## Target mean nearest-neighbour distance for CrBr3 (single layer): search over share of Br replaced by Cl

The aim is to find the share of Br replaced by Cl at which the mean nearest-neighbour distance of CrBr3 (single layer) reaches 2.525 Å, within 0.008 Å. This is determined by calculations with PET-OMat-S in UPET 0.3.1. Runs can be performed at 0, 33.3, 50, 83.3 and 100 %, and at no other setting.

At 83.3 %, the first run yields 2.377 Å. The result falls short of the target. To establish the direction, a second run is made at 50 %. It gives 2.419 Å. The result approached the target without reaching it. The next run, at 0 %, continues in that direction and gives 2.522 Å. This is within the tolerance, and the search was stopped after three runs.